The aim here is to find the biaxial strain in the (0001) plane that gives Ti3Pb (P6_3/mmc) a density of 7.530 g/cm³ within 0.020 g/cm³. All calculations were done with SevenNet-0 in SevenNet. Only 0, +1.2, +2.4 and +3.6 % can be used as settings.

Starting at +3.6 %, I obtain 7.488 g/cm³. The value so far is too low. Since stretching a crystal usually lowers its density, I moved to +2.4 %, which gave 7.584 g/cm³. The neighbouring settings +2.4 % and +3.6 % give results on either side of the target of 7.530 g/cm³, and no setting between them is available. Neither result lies within the tolerance. The closest is +3.6 %, with 7.488 g/cm³, and a straight line through both results meets the target near +3.1 %.